## A worked example: screening crystals that contain aluminium by Young's modulus

Which of these 11 crystals that contain aluminium has a Young's modulus of 60.14 GPa, to within 8.00 GPa? To find out, we calculate the Young's modulus for one candidate at a time, using PET-OMAD-S in UPET. The table below lists the formation energy of each candidate, known from earlier calculations.

```
candidate,formation energy (eV/atom)
Al7InSb2As2P4 (Cm),-0.337
AlW2N (P6_3/mmc),-0.111
HfAl3 (Cu3Au type),-0.373
Y2Al2GaN5 (R3m),-1.120
Al3GaAs2P2 (Pm),-0.462
AlIn2Sb3 (I-4m2),-0.082
ScAlN2 (C2/m),-1.633
Hf3TiAlSi3 (Pm),-0.756
Al3InAg4 (P-6m2),-0.035
AlB2PN2 (P3m1),-0.670
Y2Al2SiGe (Amm2),-0.700
```

Among crystals that contain aluminium, a higher formation energy mostly goes together with a lower Young's modulus, as earlier results show. This gives us a useful hint for choosing the next candidate. To begin, we calculate HfAl3 and obtain a Young's modulus of 121.31 GPa. To bring the value down, a crystal with a higher formation energy is needed. Al3InAg4, with a formation energy of -0.035 eV/atom, gives 59.71 GPa. This lies close enough to 60.14 GPa, so the search ends with this crystal after two runs.